Calculations with PBEsol in GPAW were used to find the pressure that brought the Fermi velocity of CoPtW2 (Pmm2) to 4.541 ×10⁵ m/s, within 0.009 ×10⁵ m/s. The runs were limited to 0, 2, 4 and 8 GPa. No other settings were possible.

First run at 0 GPa: 4.443 ×10⁵ m/s.

The first run had used a setting at one end of the range, and its result was too low. Only settings on one side were left, so 2 GPa came next. It gave 4.489 ×10⁵ m/s.

The last two results, joined by a straight line, put the target near 4.3 GPa. The next run was at 4 GPa, the closest available, and gave 4.535 ×10⁵ m/s.

That met the target within the tolerance. The search was closed after three runs.